Goal: a maximum zone-centre phonon frequency without LO shift of 303.3 cm⁻¹, within 10.0 cm⁻¹, among 11 crystals of space group I-4m2. Method PBEsol, program VASP 6.6.1, one crystal per run. Candidates with their bulk modulus, as calculated before:

```
candidate	bulk modulus (GPa)
HfPdRuSi2	202.3
Zn2BeSeS2	79.3
Mg3TeSe2	43.6
Be2CdS3	82.7
PdPtSi	207.3
AlGa2P3	85.6
Ga3SbP2	71.0
CaZn2O3	116.6
Cd3Se2S	55.5
Ga3P2N	105.4
ZrHfS4	58.0
```

Among crystals of space group I-4m2, those with a higher bulk modulus have mostly had a higher maximum zone-centre phonon frequency without LO shift in earlier results, so the search uses bulk modulus as a guide. PdPtSi first. Result 335.1 cm⁻¹. Too high, so the search moves to a lower bulk modulus. HfPdRuSi2, with 202.3 GPa, gives 562.1 cm⁻¹. Against the heuristic: HfPdRuSi2 is further from the target. Bulk modulus is not all that counts. Continuing. Being too high, this points towards a lower bulk modulus. The candidate Be2CdS3, with a bulk modulus of 82.7 GPa, gives 605.5 cm⁻¹. Away from the target with Be2CdS3, contrary to what bulk modulus suggested. Continuing the search. Since the value lay above the target, the next candidate was Mg3TeSe2, which has a lower bulk modulus of 43.6 GPa, and its calculation returned 306.0 cm⁻¹. Mg3TeSe2 reaches 306.0 cm⁻¹, which meets the target. Four runs in total.